Using RPBE in SIESTA, we look for the thickness of a film with (10-10) faces that brings the density of states near the Fermi level of Ru (hcp) to 1.29 states/eV per atom, within 0.02 states/eV per atom. For the structures, we used geometries relaxed with PBE. Only the settings 4.7, 9.4, 14.1 and 18.8 Å are available for runs.

At 4.7 Å, the first value obtained is 1.45 states/eV per atom. The first run used the setting at one end of the range, and its value came out too high. That leaves only the settings on one side, so 14.1 Å is tried next. It gives 1.30 states/eV per atom. The result lies within the tolerance, which ends the search after two runs.